## Looking among crystals of space group P4/mmm that contain silver for one with a given elastic constant C13

Which of these 12 crystals of space group P4/mmm that contain silver has an elastic constant C13 of 49.52 GPa, give or take 3.00 GPa? One candidate at a time, PET-MAD-S 1.6 calculations in UPET answer that. Based on earlier calculations, the candidates have the following formation energy:

```
candidate	formation energy (eV/atom)
NaAgCl2	-1.38
NaAgICl	-1.17
Ag2ClF	-0.87
NaSc2AgTe3Se	-1.10
Rb2AgSbI6	-1.02
CaAg2IN	-0.33
TiAl2Ag	-0.26
NaAgBr2	-1.23
NaAgF2	-2.02
Cs2YAgCl6	-2.13
LiLa2MgAg4	-0.22
Ti4Al5Ag	-0.38
```

The choice is guided by a trend seen in earlier results for crystals of space group P4/mmm that contain silver: a higher formation energy mostly goes with a higher elastic constant C13.

Starting with NaAgF2, the result is 40.40 GPa. That is too low, so a crystal with a higher formation energy comes next: NaAgCl2, whose formation energy is −1.38 eV/atom. It gives 25.42 GPa. Here NaAgCl2 breaks the rule of thumb, moving away from the target, so more than formation energy matters. With the last result too low, Ag2ClF follows (formation energy −0.87 eV/atom, which is higher), and it gives 44.13 GPa. To bring the value up, CaAg2IN is next, as its formation energy is higher (−0.33 eV/atom). The result is 38.58 GPa. Against expectation, CaAg2IN lands further from the target, which shows that formation energy isn't the only factor. Since the result is below the target, I picked LiLa2MgAg4, with a higher formation energy of −0.22 eV/atom, and got 48.69 GPa. With 48.69 GPa, LiLa2MgAg4 is within range of 49.52 GPa. In total it took five runs.